The aim is to find, among 10 crystals of space group R3m, a crystal whose minimum direct gap is 1.537 eV within 0.090 eV. Each candidate is calculated in turn with r2SCAN in GPAW. The crystal structures were relaxed beforehand with PBE+D3(BJ). Already available for each candidate is its mean atomic mass, as follows.

```
candidate  mean atomic mass (u)
InTe                      121.2
WTeS                      114.5
LiInNCl                    42.8
LiAlNCl                    20.8
Mg2PCl                     28.8
WO2                        71.9
LiGaNCl                    31.5
WSeS                       98.3
MoSeS                      69.0
AuBiAsI                   151.9
```

Among crystals of space group R3m, a higher mean atomic mass mostly goes with a smaller minimum direct gap, according to earlier results. The choice of candidate follows this.

The first candidate is WO2, and its minimum direct gap comes out as 1.698 eV. That is too high, so a crystal with a higher mean atomic mass comes next: WTeS, with 114.5 u. It gives 1.592 eV. It is therefore the crystal that was sought, and no further candidates need checking.